Which of 9 crystals with the zinc-blende structure had a bulk modulus of 179.55 GPa, within 7.00 GPa? We calculated one candidate after another with LDA in SIESTA.

Values of mean nearest-neighbour distance for all candidates were already available from earlier calculations:

| candidate | mean nearest-neighbour distance (Å) |
|---|---|
| YSe | 2.71 |
| SiSn | 2.59 |
| HfC | 2.15 |
| GaN | 1.94 |
| TiC | 2.02 |
| BAs | 2.07 |
| ZrC | 2.17 |
| NbC | 2.07 |
| TaC | 2.06 |

Earlier results for crystals with the zinc-blende structure showed that those with a larger mean nearest-neighbour distance mostly had a lower bulk modulus, and this guided the choice.

The first candidate was TaC, with a bulk modulus of 252.38 GPa. Too high: the next choice was ZrC, whose mean nearest-neighbour distance was larger at 2.17 Å. The result was 161.15 GPa. A straight line through the last two results put the target at a mean nearest-neighbour distance of about 2.15 Å. Of those left, HfC came nearest, at 2.15 Å, and gave 178.19 GPa. This crystal was the one sought, which ended the search.